Finding the share of Cl replaced by I that gives KCl (rock salt) the wanted volume per atom

At which share of Cl replaced by I does the volume per atom of KCl (rock salt) reach 29.97 Å³, within 0.60 Å³? We answer this with calculations using PBEsol in Quantum ESPRESSO. The available settings are 0, 25, 50, 75 and 100 %, and runs can only be done at these values.

Our first run is at 50 %. It gives 37.21 Å³. Since the value is too high and we do not yet know which way to go, we add a run at 100 %, which gives 42.58 Å³. Since the value moved away from the target, the next run is at 25 % instead, on the other side. It gives 33.93 Å³. The value moved towards the target but did not reach it, so we continue to 0 % and get 30.14 Å³. So the answer is 0 %, where the value is 30.14 Å³. That took four runs in all.